At which biaxial strain in its plane does the film height of MoTeSe (single layer) hit 3.561 Å, within 0.005 Å? We find out by running r2SCAN calculations in VASP. The settings available for runs are 0, +1.2, +2.4 and +3.6 %, and only those.

Our first run is at 0 %. It comes out at 3.630 Å. Too high at the very first setting, which was already at the edge of the range. So the search can only continue on one side, and +1.2 % is the next stop. It returns 3.594 Å. A linear estimate from the last two points puts the target near +2.3 %, so we run the closest setting, +2.4 %, and get 3.560 Å. The search ends here, since this is within the tolerance. Total: three runs.